We look for the pressure at which Y (hcp) has a change in volume per atom of −6.348 %. A deviation of up to 0.400 % is accepted. Each run is a PBE calculation with VASP 6.6.1. The list of possible settings is fixed: 1.5, 3, 4.5 and 6 GPa. Runs at other settings are not possible.

At 6 GPa, the first calculation gives −11.804 %. Run one sat at the edge of the available settings. The value it gave was too low. So the search can only move one way from here. Next up is 4.5 GPa, which gives −9.281 %. A straight line through the last two runs reaches the target at about 2.8 GPa. The nearest available setting is 3 GPa, which gives −6.501 %. The result falls within the tolerance. The search is done, with three runs in total.